This example shows how to search for the pressure that brings the density of TiIr3 (Cu3Au type) to 18.52 g/cm³, within 0.02 g/cm³. Each run is a TPSS calculation in VASP 6.6.1. We are limited to a fixed set of settings here, namely 0, 2, 4, 6 and 8 GPa, so no other values can be chosen.

Starting at 0 GPa, we obtain 18.07 g/cm³.

At the moment the value is too low. It helps to recall that pressure raises the density. Following this, we choose 4 GPa, and the result is 18.30 g/cm³.

A linear estimate from the last two runs points to about 7.8 GPa. The nearest setting we can use is 8 GPa, and it gives 18.51 g/cm³.

That falls within the tolerance, and the search is complete.